### The pressure at which Si5Pb3C4 (P3m1) reaches a target mean nearest-neighbour distance

At which pressure does Si5Pb3C4 (P3m1) have a mean nearest-neighbour distance of 2.016 Å, within 0.002 Å? We answer this question with PBEsol calculations in Quantum ESPRESSO. We can only run the calculations at 0, 4, 8 and 12 GPa.

We begin with a run at 8 GPa, which gives 2.031 Å. The current value is too high, and pressure usually brings the atoms closer together. The next setting is therefore 12 GPa. It returns 2.016 Å. Since the value is within the tolerance, the search ends.